**Locating the biaxial strain in the (010) plane at which Cd4P6ICl (C2) attains a target in-plane stress**

Calculations with CHGNet 0.3.0 (the chgnet package) are used to find the biaxial strain in the (010) plane that brings the in-plane stress of Cd4P6ICl (C2) to 0.437 GPa, within 0.040 GPa. Calculations are available only at the following settings: -1.6, -0.8, +0.8 and +1.6 %.

Starting at -0.8 %, the calculation returns -0.195 GPa.

The result so far is too low. Given that more stretching needs more tensile stress, +1.6 % is chosen next and yields 0.433 GPa. With this result inside the tolerance, the search concludes after two runs.